The task is to find, among 9 crystals that contain titanium, a crystal whose density is 4.2 g/cm³ within 0.1 g/cm³. We use PBEsol in GPAW and calculate one candidate after the other.

Before starting, here is the mean atomic mass of every candidate:

| candidate | structure | mean atomic mass (u) |
|---|---|---|
| TiSiO4 | I4_1md | 23 |
| TiGe2 | Immm | 64 |
| NaTi2SbC | P4/mmm | 50 |
| Ti3Ga | I4/mmm | 53 |
| MgTiH3 | Cmcm | 15 |
| ZrTi3Si8 | C222 | 38 |
| TiTaNbSi3 | I4mm | 68 |
| TiTa2Si6 | C222 | 64 |
| La3TiAl2O9 | Cmmm | 44 |

Earlier results for crystals that contain titanium show that those with a higher mean atomic mass mostly have a higher density. We use this to guide the choice. Our first run is for La3TiAl2O9, which gives 6.5 g/cm³. The result is above the target. We therefore pick a crystal with a lower mean atomic mass, MgTiH3 (15 u), and get 2.8 g/cm³. Drawing a straight line through the last two points, we expect the target at a mean atomic mass of about 26 u. We pick TiSiO4, whose mean atomic mass of 23 u is nearest, and get 4.2 g/cm³. This is within the tolerance, so this crystal is the one we were looking for.